Tuning the median optical transition energy of SnS2 (P6_3mc) by strain along [11-20] under uniaxial stress

The goal is a median optical transition energy of 5.081 eV for SnS2 (P6_3mc), within 0.005 eV. The setting varied is the strain along [11-20] under uniaxial stress. Calculations use LDA in GPAW 26.7.0. HSE06+D3 was used for an earlier relaxation of the crystal structures. The available settings are limited to -2, -1, 0, +1 and +2 %.

The starting setting is +2 %. The calculated value there is 5.021 eV.

With +1 %, the second run gives 5.056 eV. It is chosen because the first run, made at the end of the range, gave a value that is too low. Only one side of the range was left to search.

The last two results define a straight line. This line meets the target at about +0.3 %. The next run uses the nearest setting, 0 %, and gives 5.083 eV.

The result is close enough to the target. The search finishes after three runs.